Finding a crystal with a wanted longitudinal speed of sound among crystals that contain lutetium

Which of 9 crystals that contain lutetium has a longitudinal speed of sound of 3.45 km/s, within 0.10 km/s? The longitudinal speed of sound is calculated with PBEsol in VASP, one candidate at a time. Known for all candidates is the mean atomic mass, listed here:

```
candidate           mean atomic mass (u)
LuYV2O8 (I-4)                         41
Lu3InC (Pm-3m)                       130
Lu3YPt4Sb4 (P-43m)                   157
LuZn (CsCl type)                     120
LuAu2 (I4/mmm)                       190
LuSc2InN4 (P2/m)                      54
LuYTa2O8 (P2)                         63
LuTiH4 (P4/mmm)                       38
LuVO4 (I4_1/amd)                      48
```

Among crystals that contain lutetium, a higher mean atomic mass mostly goes with a lower longitudinal speed of sound, according to earlier results. The choice of candidate follows this. The first candidate is LuZn, and its longitudinal speed of sound comes out as 3.65 km/s. The result is too high. Next is Lu3InC, whose mean atomic mass is higher at 130 u, and it gives 4.40 km/s. Contrary to the rule of thumb, Lu3InC lands further from the target. Mean atomic mass alone does not decide the outcome, and the search continues. Since the value is too high, Lu3YPt4Sb4 follows, with its higher mean atomic mass of 157 u. The result is 4.01 km/s. Since the value is too high, LuAu2 follows, with its higher mean atomic mass of 190 u. The result is 3.44 km/s. It is therefore the crystal that was sought, and no further candidates need checking.